The task was to find the biaxial strain in the (0001) plane that brought the density of Zr3HfC3N (R3m) to 8.19 g/cm³, within 0.02 g/cm³. Each run was a PBEsol calculation done in Quantum ESPRESSO 7.5. We restricted ourselves to 0, +0.8, +1.6 and +2.4 %, because no calculations could be carried out at any other setting.

Our first run was at 0 %. It gave 8.41 g/cm³. We were too high at this stage. Since stretching a crystal usually lowers its density, we moved to +1.6 %, on the side that should correct this. That run gave 8.22 g/cm³. That step was in the right direction but too short, so we continued to +2.4 %. It gave 8.13 g/cm³. The search ended without a setting that worked. The target of 8.19 g/cm³ lay between the results for +1.6 % and +2.4 %, which were neighbours among the available settings, but neither result was within the tolerance. The closer one was +1.6 %, with 8.22 g/cm³. A straight line between the two results reached the target at about +1.87 %.